At what biaxial strain in the (001) plane does the mean nearest-neighbour distance of Al3SbAs2 (Cm) equal 2.492 Å to within 0.001 Å? This is determined by LDA calculations in SIESTA. Only the settings 0, +1, +2 and +3 % can be computed.

A first calculation at 0 % returns 2.484 Å.

The current result is too low, and stretching a crystal usually moves its atoms apart. The search therefore moves to +1 %. Result: 2.492 Å.

The deviation from 2.492 Å is within the tolerance. The search is complete after two runs.